# Identifying a crystal with the target band gap among crystals of space group R3

Among 9 crystals of space group R3, we look for one with a band gap of 4.549 eV within 0.060 eV, calculating candidates one at a time with PBEsol0 in VASP. Prior to these calculations, the structures were relaxed with PBEsol. Each candidate's mean atomic mass, already known, is listed in the table.

| candidate | mean atomic mass (u) |
|---|---|
| Al3BiO6 | 38.59 |
| ScAl3O6 | 22.19 |
| ScIn3O6 | 48.54 |
| Mg2GeSnO6 | 33.59 |
| NaLiNb2O6 | 31.17 |
| Mg2TiSiO6 | 22.06 |
| ScGa3O6 | 35.01 |
| NiSnBi2O6 | 69.14 |
| KLiNb2O6 | 32.78 |

Earlier results for crystals of space group R3 show that those with a higher mean atomic mass mostly have a smaller band gap, which guides the choice. We start with KLiNb2O6, whose band gap comes out as 4.816 eV. Being too high, the result calls for a higher mean atomic mass. ScGa3O6, with 35.01 u, gives 5.772 eV. The result for ScGa3O6 runs against the rule of thumb and lies further from the target, so more than the mean atomic mass matters. We continue. Since the result is too high, we turn to a higher mean atomic mass and take ScIn3O6 (48.54 u). It gives 4.339 eV. This is too low, so a crystal with a lower mean atomic mass follows: Al3BiO6 (38.59 u), which gives 4.553 eV. The search therefore ends here, with this crystal as the one sought.